For NbC (rock salt), the aim is to find the share of C replaced by Si at which the lattice parameter a comes to 4.8522 Å within 0.0300 Å. Calculations with PBE, carried out in VASP 6.6.1, settle the matter. At our disposal are runs at the settings 0, 50, 75 and 100 % and at no others, and it is within this set that the answer has to be found.

A first calculation at 75 % yields 5.0005 Å.

The value is above the target, and a single run leaves open which way to go. A further run is therefore made at 50 %, with the result 4.8407 Å.

That is close enough to 4.8522 Å, so no further run is needed.

Interpolating between the runs, one would reach exactly 4.8522 Å at about 51.8 %.